This part of the work searches over pressure for Al4As3N (Amm2) until its mean nearest-neighbour distance matches 2.151 Å to within 0.002 Å, using r2SCAN calculations in VASP 6.6.1. We can carry out the calculations at 0, 2, 4, 6 and 8 GPa, and at no other settings.

At 0 GPa, the starting point, the result is 2.188 Å. Our current value is too high, and pressure usually brings the atoms closer together. That tells us which side to search, so the next setting was 4 GPa, giving 2.162 Å.

From the last two points, a straight line hits the target at roughly 5.7 GPa. The closest setting on offer is 6 GPa, with a result of 2.151 Å. That is within the tolerance, so the search ends here after three runs.